The goal is a volume per atom of 27.808 Å³, to within 0.600 Å³, among 10 crystals that contain germanium. Candidates are calculated one after another with MACE-MPA-0 in MACE 0.3.16.

The table gives the known mean atomic mass of every candidate.

| candidate | structure | mean atomic mass (u) |
|---|---|---|
| BaSrHfGeO6 | F-43m | 57.21 |
| TaGaGeC | P3m1 | 83.83 |
| W3Si5Ge | Imm2 | 84.95 |
| Ge9Sn | Imm2 | 77.24 |
| GaAuGeTeSe3 | P1 | 100.55 |
| GeSn3O8 | Pmmm | 46.40 |
| SiGe5Sn4 | R3m | 86.61 |
| HfTi2GeO8 | C222 | 39.57 |
| NaAlGe | half-Heusler | 40.87 |
| Co8Si7Ge | R3 | 46.29 |

Earlier results for crystals that contain germanium show that those with a higher mean atomic mass mostly have a larger volume per atom. This guides the choice of candidates. We start with Ge9Sn and obtain 24.416 Å³. The result is below the target. We move to a higher mean atomic mass and take SiGe5Sn4 (86.61 u), which gives 27.562 Å³. The crystal fits the target 27.808 Å³. The search is finished.